### Finding the biaxial strain in its plane that gives WMoS4 (single layer) a chosen maximum zone-centre phonon frequency without LO shift

The question here is at which biaxial strain in its plane the maximum zone-centre phonon frequency without LO shift of WMoS4 (single layer) reaches 445.82 cm⁻¹, within 1.00 cm⁻¹. We answer it with GFN1-xTB calculations in tblite. The list of possible settings is short: -2, -1, 0, +1 and +2 %. Nothing outside that list can be run.

The first run is at -1 %, and it gives 439.32 cm⁻¹.

The result is too low, and we need a second point to know which way to move. At 0 % we get 433.11 cm⁻¹.

A straight line through the last two runs reaches the target at about -2.0 %. The nearest setting we can use is -2 %, and it gives 445.21 cm⁻¹.

That is within the tolerance, and the search stops after three runs.

Every run mentioned so far appears in the table below, earliest first.

```
strain (%)  max. phonon at Γ, no LO shift (cm⁻¹)
-1                                        439.32
0                                         433.11
-2                                        445.21
```